This search covers 13 crystals that contain lanthanum. The goal is a minimum direct gap of 4.78 eV, within 0.10 eV. Each candidate is calculated in turn with PBE in the unnamed code.

The following values of the mean nearest-neighbour distance were calculated earlier. There is one per candidate.

| candidate | mean nearest-neighbour distance (Å) |
|---|---|
| La2BeSb2S (P-6m2) | 2.714 |
| LiLaZrTiO6 (P2/m) | 2.097 |
| LaAl2GaO6 (R3) | 1.974 |
| LaGaO3 (R-3c) | 2.086 |
| La2ScAlO6 (P-6m2) | 2.060 |
| KLaSn2O6 (Pmm2) | 2.205 |
| LaScAl2O6 (P2_1/c) | 1.876 |
| LaLuAl2O6 (P-3m1) | 1.956 |
| LaScTa2O8 (Cm) | 1.991 |
| LaScSi2O7 (C2) | 1.748 |
| KLaHf2O6 (Imm2) | 2.172 |
| LaAl2BiO6 (P-3m1) | 1.977 |
| La2Hf2O7 (Fd-3m) | 2.170 |

For crystals that contain lanthanum, earlier data link mean nearest-neighbour distance and minimum direct gap in opposite directions. A larger mean nearest-neighbour distance mostly comes with a smaller minimum direct gap. The search follows this link.

First, LaScTa2O8 is calculated. It gives 3.79 eV. The result is below the target. The next candidate should have a smaller mean nearest-neighbour distance. That is LaScSi2O7, at 1.748 Å, which gives 4.76 eV. This crystal reaches 4.78 eV within the tolerance. The search stops here.